Using SevenNet-l3i5 in SevenNet, we determined the biaxial strain in the (0001) plane required for the volume per atom of CuCl (wurtzite) to equal 19.647 Å³ within 0.020 Å³. Runs are available at -1, -0.5, 0, +0.5 and +1 % and at no other settings.

The first calculation, at 0 %, gave 19.686 Å³.

The current result was too high, and given that stretching a crystal usually gives it more volume, the appropriate next setting was -1 %. This run returned 19.521 Å³.

Since the target falls between the values obtained at -1 % and 0 %, we chose -0.5 %, which lies between them, and obtained 19.603 Å³.

No setting met the tolerance. The target of 19.647 Å³ lies between the results for -0.5 % and 0 %, which are neighbouring settings, but neither result is close enough. The nearer of the two is 0 %, with 19.686 Å³, and linear interpolation between them places the target at about -0.23 %.